My question here is simple: what share of Sc replaced by Mg brings the lattice parameter a of Sc (hcp) to 3.2160 Å, give or take 0.0050 Å? To find out, I ran LDA calculations in VASP 6.6.1. I could only run the calculations at 0, 12.5, 75 and 100 %, so the answer has to come from those settings.

At 100 %, the result is 3.1382 Å. Because I had started at an extreme setting and fallen short, there was only one direction left to go. I moved to 12.5 % and obtained 3.2058 Å. That step went the right way but not far enough, so I went further, to 0 %. It gives 3.2315 Å. Here the search comes up empty. The results for 0 % and 12.5 %, two neighbouring settings, lie on either side of the target of 3.2160 Å, but both fall outside the tolerance. 12.5 % is the closer, giving 3.2058 Å, and a straight line between the two reaches the target near 8 %.